This search looks for the thickness of a film with (111) faces that brings the surface energy of ZnPt3 (Cu3Au type) to 1.740 J/m² within 0.006 J/m², using Quantum ESPRESSO 7.5 with PBEsol. You can choose from 4.5, 6.7, 8.9 and 11.2 Å. Other settings cannot be run.

Our first setting is 6.7 Å, which gives 1.765 J/m². That is too high, and one run does not tell us which way to go, so we try 11.2 Å next. It gives 1.713 J/m². We now know the target falls between 6.7 Å and 11.2 Å. At 8.9 Å, between the two, we get 1.738 J/m². That is close enough to 1.740 J/m², and the search ends after three runs.